Finding the biaxial strain in the (001) plane that gives Mo2TeSe2S (P2_1/m) a target effective hole mass

Question: at which biaxial strain in the (001) plane does the effective hole mass of Mo2TeSe2S (P2_1/m) reach 0.99 mₑ, within 0.02 mₑ? Calculations with LAK in VASP answer it. Structures come from an earlier relaxation with r2SCAN+D3(BJ). Calculations can be done at -1.2, 0, +1.2 and +2.4 % and at no other settings.

Starting at 0 % gives 1.09 mₑ. The result is too high. To find the direction, a second run is made at +2.4 %, which gives 0.90 mₑ.

From the last two runs, a straight line points to about +1.3 %. Running at the nearest setting, +1.2 %, gives 0.99 mₑ. That meets the target: at +1.2 %, the result is 0.99 mₑ, after three runs.